Among 10 crystals of four elements, we look for a longitudinal speed of sound of 6.7 km/s with a tolerance of 0.1 km/s. The longitudinal speed of sound of each candidate is calculated with SevenNet-0+D3(BJ) in SevenNet, one at a time.

Each candidate's mean nearest-neighbour distance is known from earlier calculations. The values are:

```
candidate           mean nearest-neighbour distance (Å)
RbKSn2O3 (R-3m)                                  2.3337
ZnGa2SiAs4 (I-42m)                               2.4056
La2LuTaO7 (Cmmm)                                 2.1475
Sr2ScTaO6 (C2/m)                                 2.1120
ZnAl2SiAs4 (I-42m)                               2.4041
Al2GaB3N6 (Cm)                                   1.6613
ScAlGa2O6 (R3)                                   1.9269
LaYZr2O7 (Imma)                                  2.1582
Na3AlSiSe (Ima2)                                 2.7298
Sc2SiGeO7 (Cm)                                   1.7565
```

To decide which candidate to try, we use what is known about crystals of four elements. Earlier results show that those with a larger mean nearest-neighbour distance mostly have a lower longitudinal speed of sound.

Starting with La2LuTaO7, we obtain 5.4 km/s.

The value is short of the target, so a crystal with a smaller mean nearest-neighbour distance comes next. For ScAlGa2O6, with 1.9269 Å, the result is 7.9 km/s.

Linear estimate from the last two results: mean nearest-neighbour distance about 2.0328 Å. The nearest remaining candidate, Sr2ScTaO6 at 2.1120 Å, gives 5.9 km/s.

No crystal was found. To see why the search stops, compare two facts. First, the results so far and the search rule require a mean nearest-neighbour distance between 1.9269 Å and 2.1120 Å. Second, none of the candidates not yet tried lies in that range. The result nearest to the range was 5.9 km/s, for Sr2ScTaO6.